One at a time, 13 crystals of space group P3m1 are calculated with PBEsol in ABINIT 10.8.3 until one has a shear modulus of 194 GPa, within 3 GPa.

Earlier calculations give the volume per atom of each candidate, as listed below.

\begin{tabular}{lr}
\hline
candidate & volume per atom (Å³) \\
\hline
ScInN2 & 14.6 \\
YScInN3 & 12.7 \\
YAlN2 & 14.1 \\
B2PN & 8.7 \\
Al6SbP5 & 21.7 \\
MgZnSe2 & 24.2 \\
YGaN2 & 14.6 \\
In6SbP5 & 26.9 \\
Al3As2P & 22.0 \\
Al3AsP2 & 21.3 \\
Ga6SbP5 & 21.4 \\
Al3P2N & 16.8 \\
Zn3CdSe2S2 & 22.1 \\
\hline
\end{tabular}

Earlier results for crystals of space group P3m1 show that those with a larger volume per atom mostly have a lower shear modulus. This guides the choice here, though the rule is drawn from crystals of space group P3m1 only.

The search starts with In6SbP5, whose shear modulus comes out at 27 GPa. Too low. The next candidate should have a smaller volume per atom, so YScInN3 (12.7 Å³) is tried. It gives 105 GPa. Below the target, so the search moves to a smaller volume per atom. B2PN, with 8.7 Å³, gives 193 GPa. This crystal is the one sought. The search is complete after three runs.